We searched 12 crystals that contain gallium for a crystal whose minimum direct gap equals 1.860 eV to within 0.060 eV, calculating one candidate at a time with PBE in Quantum ESPRESSO. Earlier calculations had given the volume per atom of every candidate. These values are collected in the following table.

| candidate | structure | volume per atom (Å³) |
|---|---|---|
| YScGaN3 | I4mm | 12.44 |
| GaInHgTe4 | I-4 | 35.77 |
| Sc2GaN3 | Immm | 10.98 |
| TiTaGaO6 | P4_2nm | 10.96 |
| Al3GaAs2P2 | Pm | 22.17 |
| Al2GaB2N5 | R3m | 9.01 |
| AlGa6InN8 | P-42m | 12.09 |
| AlGaSbAs | P3m1 | 26.77 |
| Ga4As3P | Cm | 22.98 |
| AlGaCu2O4 | P-6m2 | 10.80 |
| AlGa3P4 | Cm | 20.91 |
| AlGa5As6 | P3m1 | 23.71 |

The choice was guided by earlier results for crystals that contain gallium, in which a larger volume per atom mostly went with a smaller minimum direct gap. Starting with Al2GaB2N5, we obtained 3.390 eV. Since the value exceeded the target, the next candidate had a larger volume per atom. This was AlGa5As6 (23.71 Å³), which gave 0.320 eV. The value was below the target. A crystal with a smaller volume per atom, AlGaCu2O4 at 10.80 Å³, was calculated next and yielded 1.855 eV. This matched the target of 1.860 eV within the tolerance, so this crystal was the one being looked for.